### Searching crystals that contain oxygen for a given effective electron mass

Target: an effective electron mass of 0.393 mₑ, within 0.020 mₑ. Candidates: 14 crystals that contain oxygen. Each is calculated in turn with optB86b-vdW, using VASP. The crystal structures were relaxed beforehand with PBE. Earlier calculations give the band gap of each candidate:

| candidate | band gap (eV) |
|---|---|
| YAlO3 (R32) | 4.2 |
| SnSiO4 (P2_1) | 2.6 |
| BaSn2PbO6 (I-42m) | 1.2 |
| AlIn3O6 (R3) | 1.6 |
| LaYAl2O6 (I-42m) | 3.7 |
| Sr2ZrSnO6 (Pmna) | 2.6 |
| HfZn2GeO6 (R3) | 2.8 |
| ScIn3O6 (R3) | 2.0 |
| SnS2O6 (Pa-3) | 2.1 |
| KLaZr2O6 (Pmm2) | 3.3 |
| HfGeO4 (I4_1md) | 1.8 |
| AlInCdO4 (Imma) | 1.4 |
| HfZn2SiO6 (R3) | 3.3 |
| PbSbPO6 (P312) | 2.5 |

For crystals that contain oxygen, a larger band gap has mostly gone with a larger effective electron mass in earlier results, and the choice follows this. Starting with ScIn3O6, the calculation gives 0.263 mₑ. The result is below the target. A larger band gap is needed, so SnSiO4 (2.6 eV) comes next and gives 0.575 mₑ. A linear estimate puts the target at a band gap of about 2.2 eV. SnS2O6, at 2.1 eV, is the nearest remaining candidate and gives 0.357 mₑ. Linear estimate from the last two results: band gap about 2.2 eV. The nearest remaining candidate, PbSbPO6 at 2.5 eV, gives 0.391 mₑ. With 0.391 mₑ, PbSbPO6 meets the target. The search took four runs.